This search finds the pressure for which ZnCdSe2 (P-4m2) reaches a volume per atom of 24.812 Å³, with a tolerance of 0.100 Å³. Runs use PET-OMat-S in UPET. Permitted settings for the runs are 0, 2, 4 and 6 GPa. Intermediate values are not available.

The first run, at 0 GPa, gives 26.625 Å³. Pressure lowers the volume per atom. As the value is too high, 2 GPa is the next setting to try. It gives 25.657 Å³. A straight-line estimate gives about 3.7 GPa. The nearest setting, 4 GPa, yields 24.849 Å³. The result lies within the tolerance, and no further runs are needed.

All runs are collected in the following table in the order of execution.

| pressure (GPa) | volume per atom (Å³) |
|---|---|
| 0 | 26.625 |
| 2 | 25.657 |
| 4 | 24.849 |